The question is at which strain along [100] under uniaxial stress the volume per atom of Mg3Te2Se (Imm2) reaches 30.712 Å³, within 0.030 Å³. I answer it with PBEsol calculations in Quantum ESPRESSO. I can run the calculations only at the following settings: -1.5, 0, +1.5 and +3 %.

Run 1 is at 0 %. It gives 30.774 Å³.

The result so far is too high. Since stretching a crystal usually gives it more volume, I move to -1.5 %, which gives 30.629 Å³.

No available setting meets the tolerance. The target of 30.712 Å³ lies between the results for -1.5 % and 0 %, which are neighbouring settings, but neither result is close enough. The closer of the two is 0 %, at 30.774 Å³. A straight line between the two results reaches 30.712 Å³ at about -0.6 %.